## Tuning the mean nearest-neighbour distance of Sr2ZrRuO6 (I4/m) by biaxial strain in the (001) plane

We look for the biaxial strain in the (001) plane at which the mean nearest-neighbour distance of Sr2ZrRuO6 (I4/m) reaches 2.1331 Å, within 0.0020 Å, using MACE-MPA-0 in MACE 0.3.16. We can run at -4.5, -3, -1.5 and 0 % only.

The first run, at -3 %, gives 2.1218 Å. The value so far is too low. Since stretching a crystal usually moves its atoms apart, the next run uses -1.5 %, which gives 2.1338 Å. That is close enough to the target of 2.1331 Å, and the search stops here. Exactly 2.1331 Å should lie near -1.59 %, by interpolation between the runs.